We look for a crystal with a formation energy of -2.56 eV/atom within 0.10 eV/atom among 13 crystals that contain niobium. Each candidate gets its own PBEsol calculation in VASP. We start from the mean nearest-neighbour distance of the candidates, which earlier calculations provide and the following table shows.

| candidate | mean nearest-neighbour distance (Å) |
|---|---|
| NbSiC2 (P-4m2) | 1.96 |
| NbVGa2Pb4O12 (I4/mmm) | 2.07 |
| K2TaNbO6 (C2) | 2.09 |
| NbW4 (R-3m) | 2.73 |
| LaNbO4 (P2_1) | 2.00 |
| TaNb2Mo3 (P4/mmm) | 2.77 |
| ZrTi2NbSi8 (Pmm2) | 2.52 |
| NbVO4 (P-42_1m) | 1.96 |
| NbV3Se8 (C2/m) | 2.47 |
| TaNbCN (P321) | 2.10 |
| Zr2TaNbO8 (P-4m2) | 2.06 |
| Nb4FeRu3Sb4 (P-43m) | 2.59 |
| ZrTa3Nb2Sn2 (Pmm2) | 2.69 |

To choose candidates, we use a trend from earlier results: among crystals that contain niobium, a larger mean nearest-neighbour distance mostly comes with a higher formation energy.

1. The first candidate is LaNbO4, and its formation energy comes out as -3.18 eV/atom.
2. That is too low, so we take a crystal with a larger mean nearest-neighbour distance: TaNbCN, with 2.10 Å. It gives -0.79 eV/atom.
3. Fitting a straight line to the last two results places the target at a mean nearest-neighbour distance of about 2.03 Å. Zr2TaNbO8, at 2.06 Å, is the closest of those left, and its result is -2.99 eV/atom.
4. Too low, so we turn to a larger mean nearest-neighbour distance and pick K2TaNbO6 (2.09 Å). The result is -2.60 eV/atom.

That matches the target -2.56 eV/atom within the tolerance, and the search stops at this crystal after four runs.